We search for the thickness of a film with (001) faces that brings the minimum direct gap of MgTa2O6 (P4_2/mnm) to 2.649 eV ± 0.020 eV. All runs use PBEsol in GPAW. The choice of setting is limited to 4.6, 9.2, 13.8 and 18.4 Å.

First run: 9.2 Å, giving 2.598 eV.

The value is too low, and the direction is not yet known. A run at 4.6 Å gives 1.564 eV.

The last step went the wrong way. The next run is at 13.8 Å, on the other side. It gives 2.652 eV.

That is close enough to 2.649 eV. No further runs are needed.